# Which of the crystals of space group Amm2 has the wanted minimum direct gap

Using PBE in VASP 6.6.1, we calculate the minimum direct gap of candidates from a set of 12 crystals of space group Amm2, one at a time, until one lies within 0.100 eV of 0.598 eV.

For each candidate, the formation energy is known from previous calculations:

```json
[
  {"candidate": "CsScHf2O6", "formation energy (eV/atom)": -3.062},
  {"candidate": "KYHf2O6", "formation energy (eV/atom)": -3.240},
  {"candidate": "Na2LiS3", "formation energy (eV/atom)": -0.823},
  {"candidate": "CsLaZr2O6", "formation energy (eV/atom)": -3.155},
  {"candidate": "Mg2ZnCdO4", "formation energy (eV/atom)": -1.897},
  {"candidate": "KLaTi2O6", "formation energy (eV/atom)": -3.070},
  {"candidate": "KLuSn2O6", "formation energy (eV/atom)": -2.023},
  {"candidate": "MgCdSn2S4", "formation energy (eV/atom)": -0.604},
  {"candidate": "Zr3HfO8", "formation energy (eV/atom)": -3.445},
  {"candidate": "Al2B2PN3", "formation energy (eV/atom)": -0.429},
  {"candidate": "Na12CuAgHg2O8", "formation energy (eV/atom)": -1.015},
  {"candidate": "Ca2ScTaO6", "formation energy (eV/atom)": -3.081}
]
```

The choice is guided by what earlier results show for crystals of space group Amm2: where the formation energy is higher, the minimum direct gap is mostly smaller.

The first candidate is Mg2ZnCdO4, and its minimum direct gap comes out as 1.538 eV. Since the result is too high, the next candidate should have a higher formation energy. We take Na12CuAgHg2O8 (-1.015 eV/atom) and get 0.620 eV. This is the one we were looking for, found after two runs.